### A screen of crystals of four elements by mean nearest-neighbour distance

The question here is which of 13 crystals of four elements reaches a mean nearest-neighbour distance of 2.4378 Å, within 0.0300 Å. Candidates are calculated one after the other with PBEsol, using GPAW.

The search uses the mean atomic mass of each candidate, already known and given in this table.

| candidate | mean atomic mass (u) |
|---|---|
| Sr2ReWO6 (Fm-3m) | 64.1 |
| Ba2NbVO6 (P4/mmm) | 51.5 |
| KNaNb2S6 (Pmm2) | 44.0 |
| Cs2AgAsBr6 (P4/mmm) | 92.8 |
| Mg5Zn5AgAu (Pm) | 62.8 |
| GaAgSeS (Cc) | 72.2 |
| Ti3Ni3Si2Ge (P-6) | 49.8 |
| Zr2TiVSi8 (P2) | 42.2 |
| MgHgTeSe (Pmm2) | 107.9 |
| CoCuAgIr (P3m1) | 105.6 |
| AlCuNCl (R3m) | 35.0 |
| Pt2TeSeS2 (Pm) | 110.1 |
| ScZnGaC2 (P-4m2) | 40.8 |

Among crystals of four elements, earlier results suggest that a higher mean atomic mass mostly goes with a larger mean nearest-neighbour distance. The search uses this to choose the next candidate.

1. The search begins with MgHgTeSe, which gives 2.6621 Å.
2. That is above the target. The next candidate therefore has a lower mean atomic mass: Cs2AgAsBr6, at 92.8 u, which gives 2.8662 Å.
3. Against the rule of thumb, the result moved away from the target with Cs2AgAsBr6. The mean atomic mass does not account for everything, so the search goes on. To bring the result down, the search picks a crystal with a lower mean atomic mass: KNaNb2S6 (44.0 u). It gives 2.4421 Å.

The search stops here, since this crystal is the one that was looked for.